### The density of crystals that contain silicon and a search for a target value

The question here is which of 11 crystals that contain silicon has a density of 3.06 g/cm³, within 0.10 g/cm³. The density is calculated one candidate at a time with PBE in the unnamed plane-wave code. The mean atomic mass of each candidate is already known and is listed in the table below.

| candidate | structure | mean atomic mass (u) |
|---|---|---|
| Rb4SrCaSi2 | P-4m2 | 65.7 |
| SiO2 | Immm | 20.0 |
| WSi4 | Amm2 | 59.2 |
| YSiF3 | P4/mbm | 34.8 |
| Si2B | Pnnm | 22.3 |
| TaWSi4 | P6/mmm | 79.5 |
| CdSiSb2 | P-4m2 | 96.0 |
| Zr2Si3 | P-3m1 | 53.3 |
| Si3S2 | Im-3m | 29.7 |
| Al2Si | F-43m | 27.3 |
| SiC | Fmm2 | 20.0 |

The choice of candidates was guided by a trend seen in earlier results for crystals that contain silicon: those with a higher mean atomic mass mostly have a higher density.

Starting with SiO2, the density comes out as 2.89 g/cm³.

This is too low, so the next candidate has a higher mean atomic mass: Si2B, with 22.3 u. It gives 3.01 g/cm³.

This result is close enough to the target of 3.06 g/cm³, so the search ends with this crystal after two runs.